# The change in volume per atom of gallium-doped crystals compared with a target value

A crystal with a change in volume per atom of -0.76 %, to within 0.08 %, is to be found among 10 gallium-doped crystals. Each candidate is calculated in turn with MACE-MPA-0 in MACE.

For each candidate, the distance to the site's neighbours had already been calculated. These values are collected in the table below.

| candidate | crystal structure | defect | mean distance to neighbours (Å) |
|---|---|---|---|
| PbF2 | Immm | Ga-doped, +1.6% biaxial strain in the (110) plane, cell of 24 atoms | 2.52 |
| Si3GeO8 | P-4 | Ga-doped, cell of 24 atoms | 1.83 |
| HgPd | P4/mmm | Ga-doped, cell of 32 atoms | 2.87 |
| ZnS | P6_3mc | Ga-doped, cell of 36 atoms | 2.33 |
| LaNbSi2O8 | I-4m2 | Ga-doped, cell of 48 atoms | 1.88 |
| CuAuSnBi | P3m1 | Ga-doped, cell of 36 atoms | 2.78 |
| SiGeS4 | I-4 | Ga-doped, cell of 30 atoms | 2.30 |
| Si2Ge | Cm | Ga-doped, cell of 24 atoms | 2.41 |
| MnSiN2 | Pna2_1 | Ga-doped, cell of 32 atoms | 1.94 |
| TiSiO4 | Cmmm | Ga-doped, cell of 24 atoms | 1.98 |

In the earlier results for gallium-doped crystals, the change in volume per atom was mostly smaller for crystals whose distance to the site's neighbours is larger. This trend guided the order in which candidates were examined.

The search begins with Ga-doped Si2Ge, which gives 0.87 %. With the result too high, Ga-doped HgPd is taken next, as its distance to the site's neighbours of 2.87 Å is larger. It gives -0.69 %. The target -0.76 % is thereby met, so this crystal was taken as the one looked for.